## Share of S replaced by Te required for a target density in Cd3SeS2 (Cm)

This memo describes a search for the share of S replaced by Te at which Cd3SeS2 (Cm) has a density of 5.37 g/cm³, within 0.03 g/cm³. Each run is a calculation with PBE in the unnamed code. Runs are possible at 0, 25, 50, 75 and 100 % and at no other setting.

A first run at 100 % gives 5.46 g/cm³. The starting setting sat at the edge of what is available, and the value it produced is too high. That leaves only settings on one side. Running 50 % next gives 5.24 g/cm³.

From the last two runs, a linear estimate places the target near 80 %. The run at 75 %, the nearest available setting, gives 5.37 g/cm³. That result is close enough to 5.37 g/cm³, and the search stops.